Finding the pressure that gave SeC (Pnma) a set band gap

Task: find the pressure at which the band gap of SeC (Pnma) reached 4.7 eV, within 0.1 eV. Calculations were run with DD-r2SCANH in the unnamed plane-wave code. Structures used here came from an earlier relaxation with r2SCAN+D3(BJ). We could run the calculations at 0, 0.5, 1 and 1.5 GPa, and at no other settings.

Run 1 was made at 1.5 GPa and gave 3.3 eV. The result of the first run, made at an end of the range of settings, was too low. That left only the settings on one side. 1 GPa was tried next and gave 3.7 eV. From a straight line through the last two points, the target lay at about −0.25 GPa. At 0 GPa, the nearest available setting, the result was 4.8 eV. The result lay within the tolerance, so the search stopped there.